This section finds the share of Si replaced by B at which Si3Ge (Cm) has a lattice parameter a of 20.0876 Å, within 0.0200 Å. The runs use PET-OMat-S in UPET. Runs are available only at 0, 2.78, 5.56 and 11.11 %.

At 2.78 %, the first run gives 20.2021 Å.

The result is too high, but one run cannot show which way to move. A second run at 5.56 % gives 20.0967 Å.

The result is close enough to the target. The search took two runs.